Calculations with PBEsol in GPAW 26.7.0 are used to find the biaxial strain in the (001) plane at which NaCuS (P4/nmm) has a minimum optical phonon frequency of 79.62 cm⁻¹, within 2.00 cm⁻¹. Only the settings 0, +1, +2 and +3 % are supported for runs.

At 0 %, the first run yields 93.15 cm⁻¹. With the first run at an end of the range and its value too high, only one direction is left to explore. The workflow continues with +1 %: 84.45 cm⁻¹. Drawing a straight line through the last two results puts the target near +1.6 %. The next run uses +2 % and gives 75.60 cm⁻¹. Between +1 % and +2 % the result passes the target of 79.62 cm⁻¹, but both values stay outside the tolerance and no further setting is available. The best result is 75.60 cm⁻¹, at +2 %. A straight line through the two results reaches the target at about +1.5 %.

The table below lists all runs described above, in the order in which they were made.

| strain (%) | min. optical phonon at Γ (cm⁻¹) |
|---|---|
| 0 | 93.15 |
| 1 | 84.45 |
| 2 | 75.60 |